### Search among crystals that contain boron for a crystal with a given density

The question is which of 11 crystals that contain boron has a density of 5.01 g/cm³, within 0.20 g/cm³. I calculate the density for one candidate at a time with PBEsol in the unnamed code.

For every candidate I already have the mean atomic mass:

\begin{tabular}{lr}
\hline
candidate & mean atomic mass (u) \\
\hline
LaMgBN (P4/nmm) & 47 \\
MnCoB2P2 (Pm) & 33 \\
FeCo2NiB2 (Cm) & 42 \\
GaBP2 (Pmc2\_1) & 36 \\
Ca2LiMg2B3N6 (Fmmm) & 18 \\
AlB2N3 (Cmc2\_1) & 15 \\
Mn5B2 (C2/c) & 42 \\
CrB (I4\_1/amd) & 31 \\
TiVB2 (P4/mmm) & 30 \\
Al5BP6 (Cm) & 28 \\
LaAu2B2 (I4/mmm) & 111 \\
\hline
\end{tabular}

Among crystals that contain boron, a higher mean atomic mass has mostly gone with a higher density in earlier results. I let this guide my choice.

My first calculation is for AlB2N3. It gives 3.49 g/cm³.

The last value is too low. I continue with Al5BP6, whose mean atomic mass of 28 u is higher, and get 2.45 g/cm³.

With Al5BP6, the value moved away from the target. This shows that the mean atomic mass is not the only thing that counts. I continue. With the result below the target, I go to a higher mean atomic mass and calculate LaMgBN (47 u). It gives 5.07 g/cm³.

This crystal is the one I was looking for, so the search ends here.